We search 12 crystals of space group Immm for a degree of spin polarisation near the Fermi level of 75 %, within 2 %, calculating one candidate at a time with PBEsol in Quantum ESPRESSO. The table below gives the known mean atomic mass of every candidate.

```
candidate   mean atomic mass (u)
Sr3Fe2O5                   45.45
Ni2Au                     104.79
VW2N3                      76.77
Sr3Ni2O5                   46.02
Sr3Mn2O5                   45.27
Ni2Pt                     104.16
Zr2Ti2CrN5                 40.02
Mn3B4                      29.72
Co2NiCu2                   60.73
Ni2Pd                      74.60
Co2Ni5                     58.76
MnFe2Co                    56.39
```

For crystals of space group Immm, previous calculations show a trend: the mean atomic mass and the degree of spin polarisation near the Fermi level mostly rise together. A higher mean atomic mass therefore suggests a higher degree of spin polarisation near the Fermi level. The calculation for Ni2Pt, the first candidate, gives 71 %. Too low. The next candidate should have a higher mean atomic mass, so we take Ni2Au (104.79 u). Its result is 76 %. This result lies within the tolerance, which identifies the crystal being searched for.